The question in this part is which of 11 crystals of four elements has a mean nearest-neighbour distance of 3.017 Å, within 0.030 Å, where the mean nearest-neighbour distance is calculated for one candidate at a time with MACE-MPA-0 in MACE 0.3.16. Since the mean atomic mass is already available for every candidate, it is given in the following table.

| candidate | structure | mean atomic mass (u) |
|---|---|---|
| ZrNbCrN3 | I4mm | 46.4 |
| LiInSnO4 | Pmc2_1 | 43.5 |
| MgHfAl2O6 | Imm2 | 35.3 |
| HfTi5C2N2 | C2 | 47.0 |
| La2CuAgSb4 | P-4m2 | 117.0 |
| ZrHf2C2N | P-3m1 | 81.0 |
| GaIn5Sb3As3 | Cm | 102.8 |
| Si6GeSn2C7 | Imm2 | 35.2 |
| Al2Ni2Cu3Ag3 | Pm | 68.6 |
| LiLu4AlS8 | F-43m | 70.7 |
| MnCu2SnSe4 | I-42m | 77.1 |

Since earlier results for crystals of four elements show that a higher mean atomic mass generally comes with a larger mean nearest-neighbour distance, this was used as a guide in the search. I started with MnCu2SnSe4, and its mean nearest-neighbour distance comes out as 2.476 Å. The result is too low, which points to a higher mean atomic mass. The next candidate is therefore GaIn5Sb3As3, with a mean atomic mass of 102.8 u, and it gives 2.704 Å. As this is too low, a crystal with a higher mean atomic mass was needed, so La2CuAgSb4 (mean atomic mass of 117.0 u) came next and gave 3.011 Å. This meets the target: La2CuAgSb4 gives 3.011 Å, after three runs in total.